## Biaxial strain in the (0001) plane and the volume per atom of WMoS4 (R3m): locating a target value

Find the biaxial strain in the (0001) plane for which the volume per atom of WMoS4 (R3m) equals 16.831 Å³, within 0.060 Å³. The calculations use PBE+D3(BJ) and run in VASP. The runs can be done at -2.4, -1.2, 0, +1.2 and +2.4 %. No other settings are possible.

Start with 0 %. The calculation returns 17.270 Å³. We have a value that is too high. It is known that stretching a crystal usually gives it more volume. This points to −1.2 % as the next setting. That run gives 16.967 Å³. The last step went the right way, but not far enough. So the next run is at −2.4 %, further on. It gives 16.663 Å³. Compare the neighbouring settings −2.4 % and −1.2 %. One result lies above 16.831 Å³ and one below. Neither is within the tolerance, so no setting fits. The nearer result belongs to −1.2 %: 16.967 Å³. A straight line between them meets the target at about −1.7 %.